A target maximum zone-centre phonon frequency without LO shift among crystals of three elements

Which of 13 crystals of three elements reaches a maximum zone-centre phonon frequency without LO shift of 326.4 cm⁻¹, within 20.0 cm⁻¹? We answer by computing candidates in turn with PET-MAD-S 1.6 in UPET 0.3.1. Known values of the bulk modulus, from earlier calculations, are listed for each candidate in the table.

| candidate | bulk modulus (GPa) |
|---|---|
| HfSi4C5 (I-4) | 203.7 |
| Si4Ge7Sn3 (R3m) | 64.0 |
| InAlSb2 (R3m) | 46.2 |
| Al10WMo (P312) | 127.5 |
| CsNa3Se6 (Cm) | 18.8 |
| Ti2TaGe6 (C222) | 117.6 |
| Zr2SnN4 (Imma) | 210.2 |
| CuAu2Sn3 (P6_3/mcm) | 81.9 |
| CaPbF4 (P4/mmm) | 77.1 |
| Y2In3N5 (Immm) | 160.8 |
| SrAl2Ga2 (Imm2) | 52.7 |
| WMo2N3 (Cm) | 311.9 |
| Ca2PbF6 (P-3m1) | 79.0 |

Previous results on crystals of three elements indicate that the maximum zone-centre phonon frequency without LO shift is mostly higher where the bulk modulus is higher. The search relies on this trend. Y2In3N5 is calculated first. The result is 577.9 cm⁻¹. The value lies above the target, so we move to a lower bulk modulus. SrAl2Ga2 has 52.7 GPa and gives 331.0 cm⁻¹. With this result inside the tolerance, the search identifies this crystal and stops.